### Protocol: setting the mean nearest-neighbour distance of WSe2 (P6_3/mmc) through the biaxial strain in the (0001) plane

For WSe2 (P6_3/mmc), the biaxial strain in the (0001) plane is to be found at which the mean nearest-neighbour distance comes to 2.5066 Å ± 0.0006 Å. Each setting is calculated with LDA in the unnamed plane-wave code. We can perform runs at -1, -0.5, 0, +0.5 and +1 %, but at no other settings.

We begin at 0 %, which yields 2.5097 Å.

Because stretching a crystal usually moves its atoms apart, a result that is too high tells us which side to search next. The protocol takes −0.5 % and obtains 2.5069 Å.

This value satisfies the tolerance, so the protocol stops at this point.